The task is to find the strain along [111] under uniaxial stress at which the Fermi velocity of Zr3Sn (Fm-3m) reaches 2.301 ×10⁵ m/s, within 0.008 ×10⁵ m/s, using PBE calculations in FLEUR MaX-R8.1. All calculations start from structures previously relaxed with PBEsol. The available settings were limited to 0, +1.5, +3 and +4.5 %.

A first run is made at +1.5 % and gives 2.210 ×10⁵ m/s. Since the value is below the target and a single run gives no direction, a second run follows at +3 %, giving 2.164 ×10⁵ m/s. The wrong direction was taken, so 0 %, on the other side, is tried next. It yields 2.306 ×10⁵ m/s. That result lies close enough to 2.301 ×10⁵ m/s, so no further run is needed. By interpolating between the runs, the setting that gives exactly 2.301 ×10⁵ m/s comes to about +0.08 %.

The complete set of runs, in the order in which they were made, is given in the table below.

| strain (%) | mean Fermi velocity (×10⁵ m/s) |
|---|---|
| 1.5 | 2.210 |
| 3 | 2.164 |
| 0 | 2.306 |